Calculations with r2SCAN+rVV10 in VASP were run for ReWTe4 (P-6m2) to find the pressure giving a density of 9.344 g/cm³, within 0.060 g/cm³. Only the settings 0, 1.5, 3 and 6 GPa were accessible to the calculations.

A first run was made at 6 GPa. It gave 10.474 g/cm³.

The next setting followed from physics: pressure raises the density. As the value was too high, we ran 3 GPa, which gave 9.975 g/cm³.

A straight line through the last two runs reached the target at about −0.8 GPa. The nearest available setting was 0 GPa, which gave 9.303 g/cm³.

This met the requirement, and no further runs were made.